Among 12 films with (11-20) faces, we search for one whose electron affinity is 1.731 eV within 0.100 eV. The candidates are calculated one by one with HSE06@PBE, using GPAW 26.7.0. We took the structures as relaxed with PBE and did not relax them again. From earlier calculations, the band gap of each candidate is already known. The values are listed below.

<table>
<tr><th>candidate</th><th>crystal structure</th><th>film</th><th>band gap (eV)</th></tr>
<tr><td>GaAlN2(11-20)</td><td>P3m1</td><td>9.5 Å</td><td>3.5</td></tr>
<tr><td>CaHCl(11-20)</td><td>P6_3/mmc</td><td>3.8 Å</td><td>4.6</td></tr>
<tr><td>Zn6Cd2S7O(11-20)</td><td>–</td><td>8 Å, O at the surface</td><td>3.1</td></tr>
<tr><td>MgGeN2(11-20)</td><td>P3m1</td><td>9.7 Å</td><td>1.9</td></tr>
<tr><td>Al2CO(11-20)</td><td>P-6m2</td><td>10.4 Å</td><td>3.3</td></tr>
<tr><td>BaGeF6(11-20)</td><td>R-3m</td><td>7.5 Å</td><td>8.1</td></tr>
<tr><td>Al4Ga6Sb5P5(11-20)</td><td>–</td><td>9 Å, P at the surface</td><td>1.0</td></tr>
<tr><td>MgZn2SeS2(11-20)</td><td>P3m1</td><td>4.0 Å</td><td>3.8</td></tr>
<tr><td>ZnHgS2(11-20)</td><td>P3m1</td><td>8.0 Å</td><td>2.4</td></tr>
<tr><td>Cd2TeS(11-20)</td><td>–</td><td>8 Å, Te at the surface</td><td>2.6</td></tr>
<tr><td>PbSbAsO6(11-20)</td><td>P312</td><td>5.2 Å</td><td>4.4</td></tr>
<tr><td>Y2O3(11-20)</td><td>P-3m1</td><td>5.5 Å</td><td>3.6</td></tr>
</table>

In films with (11-20) faces, as earlier results show, the electron affinity mostly decreases as the band gap becomes larger. This served as our guide in the search.

We start with Al2CO(11-20), which gives 2.560 eV. Since the value is too high, the next choice is CaHCl(11-20), with a larger band gap of 4.6 eV. Its result is 1.777 eV. Since this crystal meets the target, we stop here.